Task: find the pressure at which Zr2HfGeO8 (P-4m2) has a band gap of 1.065 eV, within 0.010 eV. The runs use optB88-vdW in CP2K. The crystal structures were relaxed beforehand with a different method, PBE. Runs are possible only at 0, 2.5, 5 and 10 GPa.

Start at 0 GPa. The result is 1.010 eV.
The first value was too low, and it came from an end setting. Only one direction is open. The next run uses 5 GPa and gives 1.111 eV.
The last two runs give a straight line. It reaches the target at about 2.7 GPa. We run at 2.5 GPa, the nearest setting, and get 1.061 eV.
This is within the tolerance of the target value. We stop here after three runs.